This search covers 9 crystals of space group Fmmm. The goal is a density of 5.3 g/cm³, within 0.5 g/cm³. Each candidate is calculated in turn with PBEsol in VASP 6.6.1. The table below gives the known mean atomic mass of every candidate.

```
candidate  mean atomic mass (u)
Mn2Co                      56.3
CoRu2                      87.0
W2Mo3                     131.1
TaW2                      182.9
NiW4                      158.8
Sc2AlInN4                  36.0
Al2Mo                      50.0
AlNiCu                     49.7
Ti2W5                     145.0
```

Among crystals of space group Fmmm, a higher mean atomic mass usually goes with a higher density. The search uses this to pick the next candidate.

The search starts with W2Mo3. The result is 14.0 g/cm³. The result is above the target. The next candidate should have a lower mean atomic mass. That is Sc2AlInN4, at 36.0 u, which gives 5.5 g/cm³. This crystal is the one that was searched for.